Which biaxial strain in the (001) plane puts the maximum atomic spin moment of MnCoP (Pnma) at 2.63 μB, within 0.01 μB? Calculations with PBE in VASP 6.6.1 settle it. Runs are only available at -2.25, -1.5, -0.75 and 0 %.

At 0 % the result is 2.74 μB. The value from the first run, at the edge of the available settings, is too high. That leaves one direction only, and −0.75 % gives 2.70 μB. Drawing a straight line through the last two results gives about −2.06 %. At −2.25 %, the closest setting, the result is 2.63 μB. That is within the tolerance, so the search stops here.